We look for a crystal among 14 crystals that contain germanium with a mean nearest-neighbour distance of 2.453 Å, to within 0.030 Å. Each run covers one candidate, with r2SCAN in GPAW 26.7.0.

Each candidate's mean atomic mass is known beforehand:

| candidate | structure | mean atomic mass (u) |
|---|---|---|
| CdAg2GeTe4 | I-42m | 113.9 |
| Hf4GeSn3 | P-43m | 142.8 |
| GeSe2 | rutile | 76.9 |
| HfCoSi2Ge2 | R3m | 73.1 |
| GeO2 | P6_3/mmc | 34.9 |
| Ga4GeSb2Te | Cm | 90.3 |
| CuGeAsSe | R3m | 72.5 |
| HfTi3Si2Ge2 | Pmmm | 65.4 |
| Zn2SiGeP4 | Pc | 44.4 |
| Fe2CoGe | F-43m | 60.8 |
| GeO2 | I4_1/amd | 34.9 |
| WGe2 | I4/mmm | 109.7 |
| Ge11Sn5 | Pm | 87.0 |
| Hf2TiGeO8 | P2 | 50.5 |

Earlier results show that for crystals that contain germanium the mean atomic mass and the mean nearest-neighbour distance mostly rise together: a higher mean atomic mass, a larger mean nearest-neighbour distance. The choice follows this rule. We start with Zn2SiGeP4. Its mean nearest-neighbour distance comes out as 2.287 Å. Below target. The next candidate, Fe2CoGe, has a higher mean atomic mass of 60.8 u and gives 2.471 Å. At 2.471 Å, Fe2CoGe meets the target after two runs.